### Matching a prescribed minimum direct gap within crystals that contain bismuth

Among 11 crystals that contain bismuth, one with a minimum direct gap of 2.297 eV within 0.100 eV is sought. Candidates are calculated one after another using PBE in Quantum ESPRESSO 7.5.

Each candidate's volume per atom has been determined in earlier calculations. The values are as follows.

```
candidate      structure  volume per atom (Å³)
ScBiTeO2            I4mm                 18.69
NaBiI2F2            P4mm                 27.16
Na2Pb6BiSbO12        R-3                 16.25
Ba4Zn2Bi2AsP          Cm                 34.28
LaAl2BiO6         P4/mmm                 11.03
LiBeBi            P4/nmm                 19.18
PbBiClO2            Cmcm                 20.46
NaTi2BiO6             R3                 12.15
Ba3BiN          P6_3/mmc                 35.05
LaSc2BiO6            R32                 13.47
Cs5Sr2BiSb2         I4mm                 50.76
```

For crystals that contain bismuth, previous results show a smaller minimum direct gap in most cases where the volume per atom is larger. This relation directs the search.

The initial calculation, for Cs5Sr2BiSb2, yields 0.166 eV. As the result falls short of the target, the next candidate has a smaller volume per atom. This is NaBiI2F2, at 27.16 Å³, which gives 1.553 eV. By a linear estimate, the target corresponds to a volume per atom of about 14.50 Å³. LaSc2BiO6, whose volume per atom of 13.47 Å³ is nearest among the remaining candidates, yields 1.866 eV. Since the result is too low, LaAl2BiO6 is chosen next for its smaller volume per atom (11.03 Å³). Its calculation yields 3.132 eV. The last two results, taken on a straight line, point to a volume per atom of about 12.64 Å³. The closest remaining crystal, NaTi2BiO6 with 12.15 Å³, gives 2.865 eV. The search ended without a match. The results so far and the rule that guided the search place the wanted crystal at a volume per atom between 12.15 Å³ and 13.47 Å³, but none of the untried candidates lies in that range. The closest result was that of LaSc2BiO6, at 1.866 eV.